For MoO3 (P2_1/c), we want an in-plane stress of -0.542 GPa (within 0.090 GPa) and ask which biaxial strain in the (001) plane gives it. Calculations with PBEsol in the unnamed plane-wave code were used to find out. The runs were limited to -1, -0.5, +0.5 and +1 %, so no other settings were available to us.

The first run, at +0.5 %, gives 0.365 GPa. Our current value is too high. From physics we expect that more stretching needs more tensile stress. Following that, we chose -0.5 %, and it gave -0.586 GPa.

This is close enough to -0.542 GPa, and we are done after two runs. To hit -0.542 GPa exactly, interpolation between the runs suggests a setting of about -0.454 %.